**Identifying a crystal with a set minimum direct gap among crystals that contain boron**

We seek, among 9 crystals that contain boron, a crystal whose minimum direct gap equals 8.9 eV to within 0.1 eV. Each candidate is computed in turn with rev-vdW-DF2 in Quantum ESPRESSO. For each candidate, the volume per atom from earlier calculations is shown below.

```
candidate    structure  volume per atom (Å³)
AlB5P2N4          P3m1                11.625
Ga2B2PN3          Pmm2                13.612
AlBP2            P-6m2                21.040
B2PN              Amm2                12.285
AlB4N5              Cm                 9.309
B3PN2               Cm                 9.686
BN         zinc blende                 5.932
AlB3N4              Pm                 7.641
AlB5N6           P-62m                 9.590
```

The choice of candidates relies on a trend from earlier results for crystals that contain boron: a larger volume per atom mostly goes with a smaller minimum direct gap.

The calculation for Ga2B2PN3 comes first and returns 1.5 eV.

A smaller volume per atom is needed, and BN (5.932 Å³) is calculated next, returning 8.9 eV.

Matching the target of 8.9 eV, this crystal is the one sought, found after two runs.